Finding the biaxial strain in its plane at which BiSbTeSe2 (single layer) reaches a target electron affinity

For BiSbTeSe2 (single layer), the biaxial strain in its plane is varied until the electron affinity comes to 4.221 eV, within 0.030 eV. The calculations use PBE0@PBE in GPAW. All calculations start from structures previously relaxed with r2SCAN. Only the settings -2, -1, 0, +1 and +2 % are available for runs.

A first calculation at 0 % yields 4.340 eV. This is above the target. One run does not show which way to go, so a second run is made at -2 %. It gives 4.064 eV. The last two results, joined by a straight line, reach the target at about -0.9 %. At -1 %, the nearest available setting, the result is 4.206 eV. This matches the target within tolerance. Three runs in total.